Which of 10 crystals of four elements has a Young's modulus of 178.6 GPa, within 6.0 GPa? I calculated the Young's modulus with SevenNet-l3i5+D3(BJ) in SevenNet, one candidate at a time. The following table shows, for every candidate, the formation energy known from earlier calculations.

\begin{tabular}{lr}
\hline
candidate & formation energy (eV/atom) \\
\hline
TiSnSe3S (P3m1) & -0.78 \\
GeSn3Bi4O14 (R-3m) & -1.57 \\
MnBi2Te2Se2 (R-3m) & -0.33 \\
AlGaCu2O4 (P2/m) & -1.72 \\
Sc2GaInO6 (R3) & -2.66 \\
MgSc2PbO6 (Imm2) & -2.53 \\
Zn5TeSe2S2 (I-4m2) & -0.68 \\
W3MoTe2Se6 (Pm) & -0.48 \\
Ga3In2As4N (R3m) & -0.15 \\
Mg2TiSiO6 (R3) & -2.88 \\
\hline
\end{tabular}

For crystals of four elements, earlier results indicate that a higher formation energy mostly goes with a smaller value of Young's modulus, and I chose the candidates with this in mind.

For the first candidate, Ga3In2As4N, the Young's modulus is 59.2 GPa.

Too low, so I looked for a lower formation energy and took GeSn3Bi4O14 (-1.57 eV/atom). The result is 179.9 GPa.

This crystal is the one I was looking for.